The task is to find a crystal with a mean nearest-neighbour distance of 2.28 Å, within 0.04 Å, among 15 crystals of three elements. Calculations run one by one with PET-OMat-S in UPET.

The table lists the mean atomic mass of all candidates, known beforehand.

```
candidate          mean atomic mass (u)
Zr3MoN4 (Cmmm)                    53.21
ZrHfH4 (C2/m)                     45.62
Rb2PtGe2 (P-3m1)                 102.26
NaInTe2 (I4/mcm)                  98.25
ScGaPt2 (Heusler)                126.21
Ga6InSb7 (R3m)                    98.96
MgAl2N2 (R-3m)                    21.26
TaNbN2 (P4/mmm)                   75.47
ZnSnN2 (P-6m2)                    53.03
SrPd2O6 (P-31m)                   44.05
TbLuTe2 (R-3m)                   147.28
MgZn5S6 (Cm)                      45.30
TaNb3C4 (Pm-3m)                   63.46
MgZn2O3 (I4/mmm)                  33.84
Ni7Si2Ge2 (P3m1)                  55.66
```

Known trend for crystals of three elements: mean atomic mass and mean nearest-neighbour distance mostly rise together. The choice of candidates follows this.

First: MgZn2O3. Result: 2.15 Å. The result is below the target. ZrHfH4 has a higher mean atomic mass (45.62 u) and is tried next. It gives 2.05 Å. Unexpected: ZrHfH4 ends up further from the target. The mean atomic mass is not the whole story. The search continues. Since the result is too low, the next candidate has a higher mean atomic mass. It is TaNb3C4, whose mean atomic mass is 63.46 u. The calculation gives 2.25 Å. This crystal fits. The search is complete after three runs.